## The biaxial strain in the (0001) plane that brings Na6BiP (R-3m) to the wanted band gap

You want to know what biaxial strain in the (0001) plane brings the band gap of Na6BiP (R-3m) to 0.406 eV, give or take 0.008 eV. I find out with HSE06 in VASP 6.6.1. For the structures, I rely on relaxations done with PBEsol before the present calculations. Keep in mind that the setup allows 0, +1.2, +2.4 and +3.6 % and nothing else.

Starting at 0 %, I get a value of 0.507 eV. The first run was made at an extreme of the available settings, and the value obtained was too high. Only the settings on one side therefore remain, and +2.4 % is taken next. It gives 0.404 eV. This lies within the tolerance, so I stop the search.